We look among 12 crystals of four elements for one with a mean nearest-neighbour distance of 2.71 Å, within 0.03 Å. The mean nearest-neighbour distance is calculated for one candidate at a time, with PET-OMat-S+D3(BJ) in UPET.

We already know the mean atomic mass of all candidates. The table shows it.

```
candidate     structure  mean atomic mass (u)
Sr2HfTiO6          Amm2                  49.8
Sb2TeSeS           C2/m                  96.4
Sc2AlIn3N6         P2/m                  45.4
ZnCd5SeS5            Cm                  72.2
ZnCdSeS             R3m                  72.2
In2AgAuS4        P222_1                  82.8
YScInN3            Cmcm                  48.5
PtSnSe2S2          P2/m                  89.3
Sb4S4I3Br            Pm                  89.7
Al2Ga4Se3S3          Cm                  55.5
Cs4CdPb3Br12      Im-3m                 111.2
Na2WSnO6            R-3                  44.5
```

For crystals of four elements, mean atomic mass and mean nearest-neighbour distance mostly rise together in earlier results. A higher mean atomic mass therefore suggests a larger mean nearest-neighbour distance. We start with Al2Ga4Se3S3. It gives 2.36 Å. Since this is too low, a crystal with a higher mean atomic mass is taken next: In2AgAuS4, with a mean atomic mass of 82.8 u, which gives 2.46 Å. Below the target, the search moves to a higher mean atomic mass and takes Sb2TeSeS (96.4 u). This gives 2.83 Å. By a straight line through the last two points, the target lies near a mean atomic mass of 92.0 u. We take Sb4S4I3Br, with 89.7 u, and obtain 2.70 Å. The result is close enough to 2.71 Å, so this is the crystal looked for.